**Finding the strain along [1-100] under uniaxial stress that gives Nb2MoN3 (P-6m2) a chosen volume per atom**

We want the volume per atom of Nb2MoN3 (P-6m2) to come to 10.59 Å³, give or take 0.01 Å³, by changing the strain along [1-100] under uniaxial stress. Each run is a calculation with MACE-MPA-0 in MACE. Only the following settings are available for runs: -3, -1.5, 0, +1.5 and +3 %.

The first run, at 0 %, gives 10.65 Å³.

At this stage the value is too high. Physics helps with the next step: stretching a crystal usually gives it more volume. We therefore choose −3 %, which gives 10.53 Å³.

From a straight line through the last two points we estimate −1.5 %. The closest setting available is −1.5 %, giving 10.59 Å³.

That is within the tolerance, and the search is complete.

The table below lists every run described above, in the order in which it was carried out.

```
strain (%)	volume per atom (Å³)
0	10.65
-3	10.53
-1.5	10.59
```